The aim here is to find the shear strain between [11-20] and [1-100] at which Al2O3 (R-3c) attains a mean nearest-neighbour distance of 1.8638 Å, to within 0.0006 Å. The mean nearest-neighbour distance is computed with optB88-vdW in CP2K. It should be kept in mind that the calculations were restricted to 0, +0.75, +1.5 and +2.25 %.

The first run, at 0 %, gives 1.8683 Å. With the extreme setting already giving too high a value, the search can only proceed in one direction. The next run therefore uses +0.75 %, and the value it gives is 1.8654 Å. From a linear estimate based on the last two runs, the target should lie near +1.16 %. A run at the nearest available setting, +1.5 %, gives 1.8626 Å. No available setting meets the target of 1.8638 Å within the tolerance. The results for the neighbouring settings +0.75 % and +1.5 % bracket it, but both miss. Of the two, +1.5 % comes closest, giving 1.8626 Å, and linear interpolation places the target at roughly +1.18 %.